Among 12 crystals of two elements, we look for a density of 5.284 g/cm³ with a tolerance of 0.200 g/cm³. The density of each candidate is calculated with optB88-vdW in VASP 6.6.1, one at a time. The mean atomic mass is known for all candidates and is given below.

| candidate | structure | mean atomic mass (u) |
|---|---|---|
| HgSe | zinc blende | 139.78 |
| PtS2 | CdI2 type | 86.40 |
| TiO | P4/mmm | 31.93 |
| TiCo3 | Cu3Au type | 56.17 |
| LaTe | rock salt | 133.25 |
| BaO2 | I4/mmm | 56.44 |
| YHg | CsCl type | 144.75 |
| InTe | rock salt | 121.21 |
| GaP | zinc blende | 50.35 |
| RhO2 | fluorite | 44.97 |
| BAs | CsCl type | 42.87 |
| TaF3 | ReO3 type | 59.49 |

The choice is guided by earlier results for crystals of two elements. In these, the crystals with a higher mean atomic mass mostly also have a higher density. The first calculation is for TiCo3 and gives 8.254 g/cm³. This is too high, so the next candidate should have a lower mean atomic mass. We take TiO, whose mean atomic mass is 31.93 u. It gives 3.267 g/cm³. From the last two results, a straight line points to a mean atomic mass near 41.73 u. BAs is nearest among those left, with 42.87 u, and gives 5.352 g/cm³. This result is within the tolerance, so this is the crystal being sought.